The task is to pick out, from 14 crystals of space group R-3, a crystal whose net spin moment per atom is 0.273 μB within 0.050 μB. Candidates are run one after another with PBE in GPAW 26.7.0.

Previously calculated volume per atom per candidate:

```
candidate  volume per atom (Å³)
Fe5CuSe6                  16.09
Cr2S3                     17.66
TiFeO3                    10.55
FeNiO3                     9.20
TiMnO3                    10.98
FeCoO3                     9.41
Na2NiO6                   11.05
FeCo3Se8                  16.55
MnSnO3                    12.40
FeCo3O8                    8.16
Mn5CuSe6                  18.62
Cr2Se3                    20.47
FeCuC2O6                   9.84
FeCo3S8                   13.76
```

Within crystals of space group R-3, earlier results suggest that a larger volume per atom mostly means a larger net spin moment per atom. Candidates picked with that in mind. The first crystal calculated is Cr2Se3, giving 1.200 μB. Too high, so next a crystal with a smaller volume per atom: FeCo3S8 (volume per atom 13.76 Å³), which gives 0.247 μB. Match found: this is the crystal that was looked for. Search closed.